Goal: among 11 crystals that contain zinc, find one with an effective hole mass of 0.36 mₑ, within 0.01 mₑ. Effective hole mass is calculated one candidate at a time with PBE in CP2K 2026.2. The crystal structures used here had been relaxed with PBEsol.

Band gap of the candidates, from earlier calculations:

| candidate | band gap (eV) |
|---|---|
| MgZn3S4 (Pm) | 2.37 |
| ZnSeO3 (Pbca) | 4.06 |
| Mg2Zn3SeS4 (R3m) | 1.82 |
| MgZn7Se8 (Pm) | 1.43 |
| Zn5SeS4 (R3m) | 1.63 |
| MgZn5Te6 (R3) | 1.31 |
| Mg4ZnCdAs4 (Pm) | 0.50 |
| MgZnSe2 (P3m1) | 1.63 |
| MgZn4Cd3O8 (P3m1) | 0.45 |
| Mg4Zn4Se3S5 (R3m) | 1.80 |
| Zn4CdSeS4 (R3m) | 1.45 |

Among crystals that contain zinc, earlier results link a larger band gap to a larger effective hole mass in most cases. The search uses this to pick the next candidate.

The first crystal calculated is ZnSeO3, with an effective hole mass of 2.74 mₑ.

The result is above target, so Mg4ZnCdAs4, with a smaller band gap of 0.50 eV, is next. It gives 0.36 mₑ.

Match found after two runs: this is the crystal that was sought.